## Finding the biaxial strain in the (0001) plane that gives CdPbTeSe (R3m) a chosen density

The aim here is a density of 7.608 g/cm³ for CdPbTeSe (R3m), to within 0.007 g/cm³, by adjusting the biaxial strain in the (0001) plane. Each trial is a calculation with PBE in GPAW 26.7.0. It helps to keep in mind that the calculations cover just -1.5, -1, -0.5 and 0 %, and nothing beyond these settings.

Starting at -0.5 %, the calculation returns 7.553 g/cm³. With the current result too low, physics offers a clear hint: stretching a crystal usually lowers its density. Following that hint, the search moves to -1.5 %, which gives 7.624 g/cm³.

The target is now enclosed by the results at -1.5 % and -0.5 %. The next step is -1 %, between them, which yields 7.589 g/cm³. The search ends without a match. Between -1.5 % and -1 %, which sit next to each other among the available settings, the result passes through 7.608 g/cm³, but neither run lands close enough. Of the two, -1.5 % comes nearest, at 7.624 g/cm³. Interpolating in a straight line suggests the target would be reached at about -1.27 %.